Objective: one of 12 crystals that contain germanium with an effective electron mass of 0.48 mₑ, to within 0.01 mₑ. Method: LDA in SIESTA, one candidate per run. The calculations used structures relaxed at the PBE level.

Previously calculated minimum direct gaps for all candidates are as follows.

```
candidate,structure,minimum direct gap (eV)
Cs2GePbCl6,P4/mmm,1.28
ZrSi2GeO8,I-4m2,0.95
GePbO2,Cmc2_1,1.78
Hf3Ge3N8,P-6,1.39
SiGeO4,F-43m,3.94
Ge3Sn3N8,P-6,0.57
Ga2Ge2O7,C2/c,2.25
Hf2SiGeO8,Pmmm,1.03
Zn5GeO6,P3m1,0.93
ZrSi2GeO8,P2/m,1.22
ZrHfGe2O8,I-4m2,3.73
SrGeO3,R32,1.39
```

Earlier results for crystals that contain germanium show that a larger minimum direct gap mostly accompanies a larger effective electron mass. This trend guides the choice of candidates. For SiGeO4, the first candidate, the calculated effective electron mass is 0.58 mₑ. Since the result is too high, the next candidate has a smaller minimum direct gap. ZrHfGe2O8, with 3.73 eV, gives 0.48 mₑ. This crystal is therefore identified as the one sought, and no further candidates are examined.